The target was an elastic constant C33 of 215.1 GPa, within 9.0 GPa, among 10 crystals that contain carbon. Each candidate was calculated separately with PET-OMat-S in UPET. Earlier calculations had already given the formation energy of every candidate. These values were as follows.

| candidate | formation energy (eV/atom) |
|---|---|
| Zr6AlSiC4 (P-6m2) | −0.83 |
| Ni6Si2C (P-62m) | −0.28 |
| Si2Sn3C3 (P3m1) | 0.61 |
| Si5Sn3C4 (P3m1) | 0.53 |
| Ni7CuC2 (P4/mmm) | 0.22 |
| Ta3Si3Ge5C (P3m1) | 0.35 |
| Ge3C (P-3m1) | 0.52 |
| HfNb4C3 (P6_3/mmc) | −0.45 |
| Si5Ge3C4 (P3m1) | 0.40 |
| Si5Pb3C4 (P3m1) | 0.73 |

Earlier results for crystals that contain carbon had shown that those with a higher formation energy mostly had a lower elastic constant C33. This guided the choice of candidates.

Si5Sn3C4 was calculated first and gave 112.7 GPa. The result fell short of the target, and Ni7CuC2, whose formation energy was 0.22 eV/atom, was chosen for its lower formation energy. It gave 340.3 GPa. A linear estimate from the last two results placed the target near a formation energy of 0.39 eV/atom. The closest remaining candidate was Si5Ge3C4, at 0.40 eV/atom, which gave 128.3 GPa. From the last two results, a straight line gave a formation energy of roughly 0.33 eV/atom for the target. Ta3Si3Ge5C, with 0.35 eV/atom, was nearest among those left and gave 183.8 GPa. The search ended without a match. From the results so far and the rule that guided the search, the wanted crystal was expected to have a formation energy between 0.22 eV/atom and 0.35 eV/atom, but none of the untried candidates fell in that range. The closest result was that of Ta3Si3Ge5C, at 183.8 GPa.